Finding the share of Sc replaced by In that gives ScN (rock salt) its target transverse speed of sound

At which share of Sc replaced by In does the transverse speed of sound of ScN (rock salt) hit 6.137 km/s, within 0.100 km/s? We find out by running PBEsol calculations in Quantum ESPRESSO 7.5. The choice is restricted to the settings we can actually run, which are 0, 25, 50, 75 and 100 %.

First up is 75 %, giving 3.788 km/s.

Since the result is too low and a single run gives no direction, we add a run at 50 %, which gives 4.295 km/s.

The last step went the right way but not far enough, so we go further, to 0 %. It gives 6.172 km/s.

That result is within the tolerance, which wraps up the search after three runs.

Exactly 6.137 km/s would fall at about 0.9 %, going by interpolation between the runs.

The table below lists every run from this memo in the order it was carried out.

| share replaced (%) | transverse speed of sound (km/s) |
|---|---|
| 75 | 3.788 |
| 50 | 4.295 |
| 0 | 6.172 |